The share of Si replaced by Sn at which Si (diamond) reaches a chosen Debye temperature

The task is to find the share of Si replaced by Sn at which the Debye temperature of Si (diamond) reaches 629.0 K, within 20.0 K. We answer it with PET-OMat-S calculations in UPET 0.3.1. Calculations are available only at 0, 37.5, 50, 75 and 100 %, so the answer has to be chosen from among these settings.

A first calculation at 50 % yields 312.7 K. This is too low, and with a single run it is not clear which way to go, so a second run is made at 0 %. It gives 616.7 K. That is close enough to the target, and the search is complete after two runs.